## Finding the biaxial strain in the (001) plane that gives C (diamond) a chosen mean nearest-neighbour distance

For C (diamond), the biaxial strain in the (001) plane is sought at which the mean nearest-neighbour distance comes to 1.526 Å (within 0.002 Å). The runs use r2SCAN in VASP 6.6.1. Runs are possible only at the following settings: -2, -1, 0, +1 and +2 %.

The first run, at -1 %, gives 1.534 Å. -2 % is chosen next, because the value is too high and stretching a crystal usually moves its atoms apart. It gives 1.525 Å.

This matches the target of 1.526 Å within the tolerance, so the search ends after two runs. By interpolation, the setting for exactly 1.526 Å is about -1.89 %.